# Adjusting the pressure to reach a set volume per atom in CdSnO2 (P4mm)

We sought the pressure at which the volume per atom of CdSnO2 (P4mm) reaches 16.86 Å³ to within 0.05 Å³, using PBE+D3(BJ) calculations in GPAW. Runs are available at 0, 0.5, 1 and 2 GPa and at no other settings.

The first calculation, at 0.5 GPa, gave 16.56 Å³.

It is known that pressure lowers the volume per atom. With the current value too low, the search moved to 0 GPa, where the result was 16.84 Å³.

With this value inside the tolerance, the search was concluded.